Aim: the pressure that brings the mean nearest-neighbour distance of SrTi2SnO6 (P4/mmm) to 2.1130 Å, within 0.0008 Å. Method: r2SCAN in VASP 6.6.1. My calculations are restricted to the settings 0, 1.5, 3 and 4.5 GPa, so I cannot evaluate any value in between.

I start at 0 GPa. The result is 2.1186 Å.

So far the value is too high. It is known that pressure usually brings the atoms closer together. I therefore choose 1.5 GPa as the next setting and obtain 2.1132 Å.

This is close enough to 2.1130 Å, so no further run is needed.